To find a crystal among 11 point defects in crystals that contain phosphorus whose change in volume per atom equals 1.6 % within 0.4 %, we calculated the change in volume per atom candidate by candidate using PBE in ABINIT 10.8.3.

The candidates and their distance to the site's neighbours, taken from earlier calculations, are summarised in the following table.

| candidate | crystal structure | defect | mean distance to neighbours (Å) |
|---|---|---|---|
| AlB2SbP2 | P3m1 | Si-doped, cell of 24 atoms | 2.056 |
| Al2PN | R3m | 25% Si | 1.770 |
| Ga8Sb3As2P3 | Pm | Sn-doped, cell of 32 atoms | 2.643 |
| AlGa2PN2 | Cm | 25% Zn | 2.158 |
| TaWMo2P4 | Pmm2 | 25% As, −0.8% biaxial strain in the (001) plane | 2.556 |
| AlGa5As5P | P3m1 | 20% Te | 2.736 |
| GaBP2 | P-4m2 | Zn-doped, cell of 32 atoms | 2.301 |
| Al4Ga4P3N5 | Pm | 20% C | 2.025 |
| AlGa5PN5 | P3m1 | 20% O | 2.068 |
| Al4AsP3 | Amm2 | 25% Pb | 2.711 |
| LiHgP | R3m | 12.5% Se, +3% biaxial strain in the (111) plane | 2.848 |

Since earlier results for point defects in crystals that contain phosphorus show that a larger change in volume per atom is mostly found where the distance to the site's neighbours is larger, the search was directed accordingly.

The first candidate, Sn-doped Ga8Sb3As2P3, gives a change in volume per atom of −0.3 %. This is below the target, so we turned to a crystal with a larger distance to the site's neighbours, namely LiHgP with 12.5% Se (2.848 Å), which gives 1.6 %. This candidate is accordingly the crystal in question, which brought the search to an end.